## Search among crystals of space group I-42d for a target mean nearest-neighbour distance

Target: a mean nearest-neighbour distance of 1.651 Å, within 0.040 Å. Candidates: 15 crystals of space group I-42d. Method: MACE-MPA-0+D3(BJ) in MACE 0.3.16, one candidate per run.

Candidates, with their mean atomic mass as already known:

| candidate | mean atomic mass (u) |
|---|---|
| SnS2 | 60.94 |
| LiAlTe2 | 72.28 |
| InAgSe2 | 95.16 |
| GaCuSe2 | 72.80 |
| Mg2GeO4 | 26.46 |
| ZnSnAs2 | 83.48 |
| ZnSnSb2 | 106.90 |
| GaAgTe2 | 108.20 |
| CuInS2 | 60.62 |
| Hf2SiN4 | 63.01 |
| GeO2 | 34.88 |
| CO2 | 14.67 |
| InAlN2 | 42.45 |
| ZnSnP2 | 61.51 |
| SiO2 | 20.03 |

The choice of the next candidate follows a trend from earlier results for crystals of space group I-42d: where the mean atomic mass is higher, the mean nearest-neighbour distance is mostly larger as well.

The first candidate is ZnSnAs2. Its mean nearest-neighbour distance comes out as 2.501 Å. This is too high, so the next candidate has a lower mean atomic mass: Mg2GeO4, with 26.46 u. It gives 1.832 Å. The value is too high. The candidate CO2 has a lower mean atomic mass, 14.67 u, and its result is 1.404 Å. Fitting a straight line to the last two points places the target near a mean atomic mass of 21.47 u. SiO2, with 20.03 u, is nearest among those left and yields 1.626 Å. The search ends with this crystal.